## Locating the biaxial strain in the (010) plane that yields a desired band gap for AlGa4P5 (Imm2)

For AlGa4P5 (Imm2), we vary the biaxial strain in the (010) plane until the band gap matches 1.53 eV to within 0.01 eV, calculated with PBE in VASP 6.6.1. The accessible settings are restricted to -1.5, -1, -0.5 and 0 %.

The first run, at 0 %, gives 1.63 eV.

The first run used a setting at one end of the available range and gave a value above the target, so only settings on one side remain. The next run, at -1 %, gives 1.53 eV.

The search is complete after two runs, since this value matches the target within the tolerance.